**A screen of crystals of space group I-4m2 that contain sulfur for a chosen mean nearest-neighbour distance**

Which of 17 crystals of space group I-4m2 that contain sulfur has a mean nearest-neighbour distance of 2.630 Å, within 0.020 Å? We calculate the mean nearest-neighbour distance one candidate at a time with PBE in the unnamed plane-wave code.

Each candidate's mean atomic mass is known beforehand and given below.

```
candidate   mean atomic mass (u)
MnS                         43.5
Cd3TeS2                     88.2
Cd3SeS2                     80.1
Mg2ZnSe2S                   50.7
GeBi2Te2S2                 115.7
FeS                         44.0
BeCd2Se2S                   70.6
LaAgSO                      73.7
In2GeTe2S2                  88.8
GeBiSbS4                    75.9
Cd2HgSe2S                  102.6
ScAgSO                      50.2
GeAs2Te2S2                  77.4
GeSb2Te2S2                  90.8
YNbSiGeS8                   44.9
ZnPb2Se2S                  111.6
LuAgSO                      82.7
```

Earlier results for crystals of space group I-4m2 that contain sulfur show that those with a higher mean atomic mass mostly have a larger mean nearest-neighbour distance. This guides the choice of candidates. We start with ZnPb2Se2S, which gives 2.698 Å. Above target, so we choose a lower mean atomic mass. Cd2HgSe2S (102.6 u) gives 2.636 Å. Here the search ends, since this is the crystal that was looked for.